Among 10 films that contain aluminium, we look for one with a minimum direct gap of 1.98 eV, within 0.06 eV, calculating each candidate separately with PBE in VASP 6.6.1.

The table lists the mean nearest-neighbour distance of each candidate, taken from earlier calculations.

```
candidate           crystal structure                    film  mean nearest-neighbour distance (Å)
Al4GeO8(001)                     C2/m                  22.8 Å                                1.805
ScAlN2(10-10)                    R-3m                   3.5 Å                                1.948
Al6Sb2AsP3(100)                    C2                  18.4 Å                                2.443
AlGa2Sb2As(100)                  Imm2                   4.3 Å                                2.548
Li3Al2GaO6(10-10)                P31m                   4.6 Å                                1.773
AlGaInP3(11-20)                  P3m1                   4.0 Å                                2.346
Al2In3As2P3(11-20)                R3m                   6.2 Å                                2.481
Sc3Al2GaN6(11-20)                   –  9 Å, Ga at the surface                                2.038
LuAlO3(11-20)                     R3c                   5.2 Å                                1.923
AlInO3(10-10)                P6_3/mmc                   8.5 Å                                1.922
```

Earlier results for films that contain aluminium show that those with a larger mean nearest-neighbour distance mostly have a smaller minimum direct gap. This guides the choice of candidates.

1. Calculating Sc3Al2GaN6(11-20) first gives a minimum direct gap of 1.10 eV.
2. Too low. A smaller mean nearest-neighbour distance should help, so Al4GeO8(001) (1.805 Å) comes next and yields 1.95 eV.

This crystal meets the target within the tolerance, which ends the search after two runs.